This section reports on a search for the biaxial strain in the (010) plane at which Ag3Sb (Pmmn) attains a mean nearest-neighbour distance of 2.8646 Å, with a tolerance of 0.0030 Å. All runs use PBEsol in VASP. Only the settings 0, +1, +2 and +3 % are open to calculation in the present work.

The initial run was made at 0 % and produced 2.9167 Å.
The first run used the setting at one end of the range, and its value came out too high. That leaves only the settings on one side, so +2 % is tried next. It gives 2.8896 Å.
On a straight-line estimate through the last two results, the target lies at about +3.8 %. The next run was therefore made at +3 %, the nearest possible setting, and gave 2.8650 Å.
The tolerance is met, and the search is accordingly closed.